# Locating a target electron affinity among films with (010) faces

Here the task is to find, among 12 films with (010) faces, a crystal with an electron affinity of 4.212 eV, within 0.070 eV. The electron affinity is calculated in VASP with PBE, candidate by candidate.

Previous calculations provide the band gap for all candidates.

```json
[
  {"candidate": "TeO2(010)", "crystal structure": "P2_12_12_1", "film": "10.2 Å", "band gap (eV)": 2.9},
  {"candidate": "ScTaO4(010)", "crystal structure": "C2/c", "film": "5.4 Å", "band gap (eV)": 3.6},
  {"candidate": "GaInAsP(010)", "crystal structure": "Pmc2_1", "film": "14.3 Å", "band gap (eV)": 0.7},
  {"candidate": "Ga3As2P(010)", "crystal structure": "Imm2", "film": "18.0 Å", "band gap (eV)": 0.9},
  {"candidate": "CaMgC4(010)", "crystal structure": "Cm", "film": "5.5 Å", "band gap (eV)": 2.5},
  {"candidate": "RbKLa2Te4(010)", "crystal structure": "C2/m", "film": "4.7 Å", "band gap (eV)": 2.4},
  {"candidate": "LiBC5(010)", "crystal structure": "Amm2", "film": "11.5 Å", "band gap (eV)": 0.3},
  {"candidate": "SiGe(010)", "crystal structure": "Imm2", "film": "11.9 Å, H-capped", "band gap (eV)": 1.1},
  {"candidate": "Zn2Hg3Te4Se(010)", "crystal structure": "Cm", "film": "6.7 Å", "band gap (eV)": 1.0},
  {"candidate": "GaIn3N4(010)", "crystal structure": "Cm", "film": "3.5 Å", "band gap (eV)": 1.2},
  {"candidate": "KScBr4(010)", "crystal structure": "Cmmm", "film": "15.9 Å", "band gap (eV)": 2.3},
  {"candidate": "GaInN2(010)", "crystal structure": "Pmc2_1", "film": "11.8 Å", "band gap (eV)": 0.5}
]
```

Earlier results for films with (010) faces show that those with a larger band gap mostly have a smaller electron affinity. This relation guides the choice among the candidates.

The search starts with ScTaO4(010), which gives 2.757 eV. The value falls short of the target, so the search moves to a smaller band gap, taking GaIn3N4(010) (1.2 eV). Its result is 4.201 eV. The value matches 4.212 eV within the tolerance, so this is the crystal sought.